Finding the strain along [001] under uniaxial stress that gives Ge5SnN8 (F-43m) the volume per atom we want

We now use UPET and PET-MAD-S 1.6 to find out at what strain along [001] under uniaxial stress the volume per atom of Ge5SnN8 (F-43m) comes to 10.384 Å³, allowing a tolerance of 0.006 Å³. We are limited to a fixed set of settings here, namely -1.6, -0.8, 0, +0.8 and +1.6 %, so no other values can be chosen.

Starting at 0 %, we obtain 10.441 Å³. At the moment the value is too high. It helps to recall that stretching a crystal usually gives it more volume. Following this, we choose -0.8 %, and the result is 10.414 Å³. A straight line through the last two runs reaches the target at about -1.69 %. The nearest setting available is -1.6 %, which gives 10.387 Å³. This is near enough to 10.384 Å³, so we stop after three runs.